Which biaxial strain in the (001) plane gives Zr3HfO8 (P-4m2) a band gap of 4.23 eV within 0.06 eV? Runs with rSCAN in VASP answer this. Crystal structures relaxed with PBEsol before these calculations. Of all settings, only -3, -1.5, 0, +1.5 and +3 % can be used for runs.

At 0 %: 4.66 eV. The value is too high, and the direction is not yet known. A second run at -3 % gives 4.80 eV. The step went the wrong way. Reversing to +1.5 % gives 4.34 eV. A straight line through the last two results points to about +2.6 %. The nearest setting, +3 %, gives 4.03 eV. The target 4.23 eV lies between the results for +1.5 % and +3 %, yet both miss the tolerance. The nearest is +1.5 %, at 4.34 eV. Interpolating linearly gives roughly +2.0 %.